**Searching crystals that contain cobalt for a crystal of given longitudinal speed of sound**

I looked for a crystal among 13 crystals that contain cobalt whose longitudinal speed of sound is 6.050 km/s to within 0.090 km/s, computing one at a time with SevenNet-0 in SevenNet. Earlier calculations give the mean nearest-neighbour distance of each candidate:

| candidate | mean nearest-neighbour distance (Å) |
|---|---|
| AlCo (CsCl type) | 2.4725 |
| InCoCu (P3m1) | 2.5713 |
| Zn5Co3Ru2 (P-6m2) | 2.5909 |
| VMnAlCo (F-43m) | 2.5092 |
| MnCo2Sn3 (Imma) | 2.6257 |
| AlCoCu (P3m1) | 2.5074 |
| Y2Al8Co (P4/mmm) | 2.7433 |
| MnCo3 (Cu3Au type) | 2.4592 |
| Co2NiRuSi8 (R3m) | 2.3284 |
| Na3Ti2CoO6 (C2/m) | 2.1016 |
| Nb6CoRh (Pm-3) | 2.6077 |
| MnCo2Pd5 (Cmmm) | 2.6993 |
| TaCo2Rh (P4/mmm) | 2.6343 |

Among crystals that contain cobalt, those with a larger mean nearest-neighbour distance have mostly had a lower longitudinal speed of sound in earlier results. That guides which candidate to try. InCoCu goes first and gives a longitudinal speed of sound of 4.671 km/s. Fell short. Next, Co2NiRuSi8, whose mean nearest-neighbour distance is smaller at 2.3284 Å, gives 5.796 km/s. Too low. A smaller mean nearest-neighbour distance should help, so the next candidate is Na3Ti2CoO6, with a mean nearest-neighbour distance of 2.1016 Å. It gives 6.258 km/s. Short answer: no hit. If the results so far and the search rule hold, the wanted crystal should have its mean nearest-neighbour distance between 2.1016 Å and 2.3284 Å, and the untried candidates all lie outside that range. Closest result: Na3Ti2CoO6 with 6.258 km/s.